### Finding the biaxial strain in the (001) plane that gives In4AsP3 (Cm) a chosen band gap

The question is: what biaxial strain in the (001) plane brings the band gap of In4AsP3 (Cm) to 0.80 eV, to within 0.01 eV? The calculations use r2SCAN in VASP 6.6.1. For this question, the set of allowed settings is fixed: 0, +0.5, +1 and +1.5 %.

The first run, at 0 %, gives 0.82 eV. The result of the first run, made at the edge of the range of settings, was above the target. This leaves settings on one side only. Of these, +0.5 % is run next, with the result 0.77 eV. The search ends without a match. The target of 0.80 eV lies between the results for the neighbouring settings 0 % and +0.5 %, but neither result is within the tolerance. The closer of the two is 0 %, with 0.82 eV. A straight line between the two results reaches the target at about +0.20 %.